This search looks for the strain along [0001] under uniaxial stress that brings the uniaxial stress of Sc2PbB2O7 (R32) to −1.263 GPa. A deviation of up to 0.100 GPa is accepted. All runs use PBE in Quantum ESPRESSO 7.5. Calculations could be carried out at -2, -1, +1 and +2 % and at no other settings.

A first calculation at +1 % returns 0.644 GPa. The result so far is too high. It is known that more stretching needs more tensile stress. The next run therefore uses −1 %. It gives −0.652 GPa.

A straight line through the last two runs reaches the target at about −1.9 %. The nearest available setting is −2 %. It gives −1.283 GPa. The result is within the tolerance. No further runs are needed.

Each run mentioned so far appears in the table below. Rows follow the order in which the runs were made.

| strain (%) | uniaxial stress (GPa) |
|---|---|
| 1 | 0.644 |
| −1 | −0.652 |
| −2 | −1.283 |